For BeTe (zinc blende), the aim is a volume per atom of 25.686 Å³, within 0.600 Å³. The question is what share of Be replaced by Mg gets there, and r2SCAN calculations in the unnamed code answer it. The search is confined to 0, 25, 75 and 100 %, as these are the only settings at which runs can be made.

The search opens at 75 %, with a result of 30.751 Å³. The value is above the target. With a single point the direction is unclear, so the next run is at 0 %, giving 22.631 Å³. Going by a straight line through the last two runs, the target should be near 28 %. The nearest setting, 25 %, produces 25.335 Å³. That meets the target within the tolerance, so no further runs are needed.

The table below lists every run described above, in the order in which it was made.

```
share replaced (%)  volume per atom (Å³)
75                                30.751
0                                 22.631
25                                25.335
```